To locate the share of Si replaced by Ge giving a mean nearest-neighbour distance of 1.91 Å (within 0.01 Å) for Si3SnO8 (Pmmm), a series of PBEsol calculations was run in VASP 6.6.1. The grid of settings comprised 0, 33.3, 66.7 and 100 % only.

The initial setting was 33.3 %, giving 1.84 Å. As the first result lay below the target and its dependence on the setting was not yet known, the next run was made at 0 %. This gave 1.81 Å. The change was in the wrong direction. Moving to the other side, to 66.7 %, gave 1.87 Å. The value had moved towards the target without reaching it, so the search continued in the same direction at 100 %, giving 1.91 Å. This agreed with the target of 1.91 Å within the tolerance, and no more runs were needed after four runs.